### Tuning the band gap of AlGa2BN4 (Pm) by biaxial strain in the (001) plane

The question is at what biaxial strain in the (001) plane the band gap of AlGa2BN4 (Pm) reaches 1.996 eV, to within 0.020 eV. It is answered by calculations with PBEsol in VASP. For reference, the available settings are -3, -2, -1 and 0 %, and no others.

A first calculation at 0 % comes out at 2.483 eV. Value too high on the first run, at the limit of the range. With only one side left to try, -1 % is the obvious next step. It returns 2.351 eV.

On a straight line through the last two results, the target would lie at about -3.7 %. The nearest setting to hand is -3 %. It gives 1.994 eV. This meets the target of 1.996 eV to within the tolerance, and the search ends.